# Matching a target bulk modulus among crystals that contain cadmium

The aim was to find which of 15 crystals that contain cadmium had a bulk modulus of 65 GPa, within 3 GPa. The bulk modulus was calculated with MACE-MPA-0 in MACE 0.3.16, one candidate at a time.

The formation energy of each candidate was known from earlier calculations and is listed in the table below.

| candidate | structure | formation energy (eV/atom) |
|---|---|---|
| ZnCdHgTe3 | P3m1 | -0.375 |
| MgZn4CdS6 | C2 | -0.880 |
| Ca2CdC3N6 | C2/m | -0.667 |
| LiCdPO4 | I-4 | -2.205 |
| Cd3SeS2 | P-3m1 | -0.495 |
| Ca2CdHgS4 | P3m1 | -1.128 |
| CdFe4P4S | I4/mmm | 0.098 |
| CdSiTeC | P3m1 | 0.593 |
| Mg3Zn4CdO8 | P3m1 | -1.956 |
| TiCdTeO2 | P4/mmm | -1.518 |
| Cd2Sn2Te3Se | P4/mmm | -0.339 |
| Mg3CdO4 | P-4m2 | -2.330 |
| Li2CdSiO4 | C2/m | -2.076 |
| Hf4ZnCdO10 | Amm2 | -3.091 |
| CdSnSb2 | I-42d | -0.037 |

In earlier results for crystals that contain cadmium, those with a higher formation energy had mostly shown a lower bulk modulus. The candidates were selected on this basis. First, Li2CdSiO4 was calculated, giving 102 GPa. Since the value was above the target, the search moved to a higher formation energy with MgZn4CdS6, at -0.880 eV/atom, which gave 65 GPa. This was the crystal that had been looked for, and the search ended.